**A target shear modulus among crystals that contain germanium**

One of 10 crystals that contain germanium is to be found whose shear modulus is 28 GPa, to within 1 GPa. r2SCAN+rVV10 calculations in the unnamed plane-wave code treat one candidate at a time. Known volumes per atom of the candidates, from earlier calculations:

\begin{tabular}{lrr}
\hline
candidate & structure & volume per atom (Å³) \\
\hline
La2GeI2 & C2/m & 37.5 \\
Sc4GeTe7 & P-3m1 & 29.5 \\
ZrGe3O8 & Cmmm & 10.1 \\
GeSnPb6Se8 & Cm & 30.5 \\
GeS & Pnma & 21.2 \\
Ge7SnTe4 & Cm & 28.7 \\
GePb3Se4 & Pm & 29.9 \\
GeSn2Se2S & P3m1 & 24.9 \\
InGe2BiS5 & P3m1 & 22.6 \\
GeTe & Pnma & 27.0 \\
\hline
\end{tabular}

Since earlier results for crystals that contain germanium mostly pair a larger volume per atom with a lower shear modulus, the search is guided by the volume per atom.

The search starts with Ge7SnTe4, which gives 20 GPa.

Too low, so next a crystal with a smaller volume per atom: GeTe, at 27.0 Å³. It gives 29 GPa.

That is the crystal we were looking for, found after two runs.